This search looked for a crystal among 13 films with (010) faces whose ionisation energy was 7.931 eV to within 0.100 eV. Each candidate was calculated separately with HSE06 in the unnamed code. Before these calculations, the structures had been relaxed with r2SCAN.

For each candidate, band gap was available from earlier calculations and is shown here.

| candidate | crystal structure | film | band gap (eV) |
|---|---|---|---|
| RuPSe(010) | P2_1/c | 11.8 Å | 0.439 |
| La3LuO6(010) | Cm | 3.8 Å | 3.851 |
| GaIn3P4(010) | Cm | 10.2 Å | 1.732 |
| FeAsSe(010) | P2_1/c | 14.5 Å | 0.362 |
| Ba3IrO6(010) | C2/m | 12.0 Å | 1.671 |
| LiCoF4(010) | P2_1/c | 4.8 Å | 4.115 |
| Ga4CdBi4S(010) | R3m | 8.9 Å | 0.987 |
| In3BiS6(010) | P2_1/m | 7.7 Å | 2.177 |
| Sc2InN3(010) | Immm | 9.2 Å | 2.377 |
| NbVO5(010) | Cm | 3.7 Å | 3.809 |
| Ag2S3(010) | Fdd2 | 12.3 Å | 2.401 |
| BaTiAg2S4(010) | I222 | 10.5 Å | 1.746 |
| ZnHg2Te3(010) | Imm2 | 20.0 Å | 1.080 |

Among films with (010) faces, a larger band gap had mostly gone with a higher ionisation energy in earlier results, and the choice was guided by this.

The search began with Ga4CdBi4S(010), whose ionisation energy came out as 4.612 eV. Since the last result fell short of the target, NbVO5(010) was tried next, as its band gap of 3.809 eV was larger. It gave 7.907 eV. This crystal was within the tolerance of the target, and the search ended after two runs.